Calculations with PBEsol in GPAW were used to determine the pressure at which Si5SnC6 (C2) attains a lattice parameter a of 9.91 Å, within 0.01 Å. Only the settings 0, 5, 10, 15 and 20 GPa are accessible in the present set of runs.

At 0 GPa, the initial calculation yields 9.98 Å. At this stage the result was too high. It is known that pressure usually shortens the lattice parameters, so 10 GPa was chosen next, giving 9.84 Å. Linear estimation from the last two results places the target near 5.0 GPa, so we ran 5 GPa, which yields 9.91 Å. No further settings were tried, as this value falls within the tolerance. The search thus required three runs.